A target electron affinity among sheets that contain iodine

This search looks through 10 sheets that contain iodine for an electron affinity of 4.01 eV, within 0.10 eV. I ran r2SCAN calculations in the unnamed plane-wave code for one candidate after another.

The band gap of each candidate is known from earlier calculations and is listed below.

```
candidate  band gap (eV)
SrIF               5.250
HfTe2I2            1.406
YTe2I2             1.265
BaSrI2F2           5.042
MgCdI4             2.809
ThTe2I2            1.772
CrIO               0.901
LaTe2I2            1.346
CdI2               3.199
MgI2               4.335
```

Earlier results for sheets that contain iodine link the two properties: a larger band gap mostly means a smaller electron affinity. I pick the candidate accordingly.

1. My first calculation was for SrIF. It gave 1.83 eV.
2. The result is below the target. Next came ThTe2I2, with a smaller band gap of 1.772 eV, which gave 3.95 eV.

This is the crystal the search was meant to find, and no further candidates need checking.